The target is a band gap of 0.697 eV for W4Se3S5 (Pm), to within 0.030 eV. Runs with r2SCAN+D3(BJ) in GPAW at different values of the biaxial strain in the (001) plane are used to locate it. The available settings for this search are 0, +1, +2 and +3 %, so the answer has to be taken from these alone.

Starting at 0 %, we obtain 1.052 eV.

Since the value from the first run is too high and that run already used the end of the range, every remaining candidate lies on one side. The next candidate, +1 %, gives 0.909 eV.

The last step went the right way but not far enough, so the next run is at +2 %, further on. It gives 0.714 eV.

The search is therefore complete after three runs.